# Target density for PtSi (Pnma): a search over share of Si replaced by Ge

This workflow looks for the share of Si replaced by Ge that brings the density of PtSi (Pnma) to 13.075 g/cm³, allowing a deviation of 0.060 g/cm³, and answers the question with PBEsol calculations in VASP. The available settings are 0, 25, 50, 75 and 100 %, and runs at any other setting are not possible.

The search begins at 25 %, where the calculation gives 12.783 g/cm³. Because the result is too low and one run cannot tell which way to go, 75 % is tried as a second setting, giving 13.430 g/cm³. A straight line through the last two runs reaches the target at about 48 %. The nearest available setting is 50 %, which gives 13.103 g/cm³. With this, the target of 13.075 g/cm³ is met within the tolerance, and no further runs are needed.

Taken together, the runs described in this section are summarised below in the order in which they were made.

```
share replaced (%),density (g/cm³)
25,12.783
75,13.430
50,13.103
```